For InAlN2 (P3m1), the biaxial strain in the (0001) plane giving a band gap of 0.82 eV within 0.01 eV is located by calculations with PBE in GPAW. Runs can be performed at -1.6, -0.8, 0, +0.8 and +1.6 %, and at no other setting.

Starting at 0 %, the calculation returns 0.89 eV. Too high so far. The direction cannot be inferred from a single run, so the next run is at +1.6 %, with a result of 0.92 eV. Moving in the opposite direction, the next run at −0.8 % gives 0.86 eV, as the previous step led away from the target. A linear estimate based on the last two runs points to about −2.40 %, and the nearest available setting, −1.6 %, yields 0.82 eV. This lies within the tolerance of the target value, and the search ends here.